Screening crystals that contain zirconium for a target Debye temperature

Which of these 10 crystals that contain zirconium has a Debye temperature of 405 K, within 10 K? The Debye temperature is calculated with PET-MAD-S 1.6 in UPET, one candidate at a time. Earlier calculations give the volume per atom of each candidate, listed below.

```
candidate	structure	volume per atom (Å³)
ZrMoN2	Pnnm	11.2
ZrHfN2	P-6m2	11.8
ZrNbC2	P4/mmm	12.1
ZrHfMo2N4	P2/m	11.1
ZrTi2VC4	C2/m	10.7
ZrWGe4	P2	16.4
Zr2TiSi2	P4/mbm	17.7
ZrHfNb2N4	Pmm2	11.2
ZrHf3Si4C8	Cm	12.7
ZrGe2N4	R3m	11.3
```

Since earlier results for crystals that contain zirconium show a larger volume per atom mostly going with a lower Debye temperature, the search follows that pattern when choosing candidates. First up is ZrHfNb2N4. Its Debye temperature comes out at 636 K. The result is above the target, so the next candidate should have a larger volume per atom. ZrWGe4, with 16.4 Å³, comes out at 402 K. So this is the crystal we were looking for.